This search covers 12 crystals that contain indium. The target is a minimum direct gap of 1.544 eV, within 0.070 eV. We run PBE in CP2K 2026.2 for one candidate at a time. The structures used here come from an earlier relaxation with r2SCAN, which is another method.

Below is the mean atomic mass of each candidate. These values are already known.

| candidate | structure | mean atomic mass (u) |
|---|---|---|
| InAgS2 | I-42d | 71.70 |
| ScInN2 | Pmmn | 46.95 |
| ZrIn2SnO6 | R32 | 53.56 |
| In2SiGeO7 | Cm | 40.21 |
| AlGaIn6Se8 | Amm2 | 88.59 |
| Al2In3BN6 | P3m1 | 41.11 |
| Sc2AlIn3N6 | Fmmm | 45.45 |
| InP | zinc blende | 72.90 |
| Ga2InBN4 | P3m1 | 40.14 |
| AlGaIn6S8 | Amm2 | 65.13 |
| Sc2Al2InN5 | Immm | 32.87 |
| ZrIn2PbO6 | R32 | 62.41 |

Which candidate comes next? For crystals that contain indium, earlier results help. A higher mean atomic mass there mostly means a smaller minimum direct gap. We start with Ga2InBN4. Its minimum direct gap comes out as 0.902 eV. The result is too low. Next comes a crystal with a lower mean atomic mass. We take Sc2Al2InN5 (32.87 u) and get 1.570 eV. For Sc2Al2InN5 we get 1.570 eV. This is close enough to 1.544 eV, so we stop here.